The goal is the biaxial strain in the (11-20) plane that brings the in-plane stress of InN (wurtzite) to -1.13 GPa, within 0.20 GPa. We calculate with SevenNet-l3i5+D3(BJ) in SevenNet. Runs exist only at the following settings: -1, -0.5, +0.5 and +1 %.

At +1 %, the first calculation yields 2.08 GPa.

The value so far is too high. Since more stretching needs more tensile stress, the search moves to +0.5 %, which gives 1.03 GPa.

A linear estimate from the last two runs puts the target near -0.53 %. We run at -0.5 %, the closest setting available, and obtain -1.02 GPa.

With this result inside the tolerance, the search is complete.